I looked for the strain along [100] under uniaxial stress at which the effective hole mass of W2Mo2Te5S3 (Pm) reaches 1.738 mₑ, within 0.030 mₑ, by calculating it with optB88-vdW in CP2K. Only -1.5, -0.75, 0, +0.75 and +1.5 % can be used as settings.

A first run at +1.5 % results in 1.634 mₑ. The value from the first run, taken at an end of the range, was too low. The settings left to try all lie on the same side of it. Of these, +0.75 % is next, with a result of 1.753 mₑ. This is within the tolerance of the target, so I stopped the search here. An interpolation between the runs places exactly 1.738 mₑ at about +0.845 %.